The task was to find, among 15 crystals that contain germanium, one whose transverse speed of sound was 3.22 km/s within 0.07 km/s. Candidates were calculated one at a time with MACE-MPA-0 in MACE 0.3.16. The table gives the mean atomic mass of each candidate, known in advance.

| candidate | structure | mean atomic mass (u) |
|---|---|---|
| NbCoGe | half-Heusler | 74.8 |
| PdPt3SiGe | Pmma | 132.1 |
| Ti3GeO8 | C2/m | 28.7 |
| Ni2Pd4Ge3 | Amm2 | 84.6 |
| Ti2Co3Si3Ge | Amm2 | 47.7 |
| TiTaGe | P-62m | 100.5 |
| SiGe3C2S2O2 | P1 | 36.6 |
| NiPd2PtGe2 | P-4m2 | 102.0 |
| Ni4Si3Ge | P2_1 | 49.0 |
| GeSe | rock salt | 75.8 |
| Ta3Si4Ge2 | Fmm2 | 88.9 |
| ZnNi12Ge3 | Im-3m | 61.7 |
| ZnGeSn2O6 | R3 | 47.1 |
| CoNiSiGe | P2_1 | 54.6 |
| Ge3Pb | P-6m2 | 106.3 |

The choice was guided by earlier results for crystals that contain germanium: a higher mean atomic mass mostly went with a lower transverse speed of sound.

For the first candidate, Ge3Pb, the transverse speed of sound came out as 1.65 km/s.

This was too low, so the next candidate had a lower mean atomic mass: CoNiSiGe, at 54.6 u. It gave 3.06 km/s.

Following a straight line through the last two points to a mean atomic mass of about 48.7 u, we chose Ni4Si3Ge (49.0 u). The result was 3.27 km/s.

It met the target of 3.22 km/s, so no further crystals were examined.